**Tuning the volume per atom of Si3Ge2Pb3C4 (P3m1) through the strain along [1-100] under uniaxial stress**

Calculations with rev-vdW-DF2 in VASP 6.6.1 are used to find the strain along [1-100] under uniaxial stress at which the volume per atom of Si3Ge2Pb3C4 (P3m1) comes to 17.59 Å³, within 0.02 Å³. The available runs cover -3, -2, -1 and 0 % and nothing in between.

At 0 %, the first calculation yields 17.79 Å³.

It is known that stretching a crystal usually gives it more volume. With the current value too high, the search moves to -2 % and obtains 17.59 Å³.

With the target reached within the tolerance, no further runs are needed. In total the search took two runs.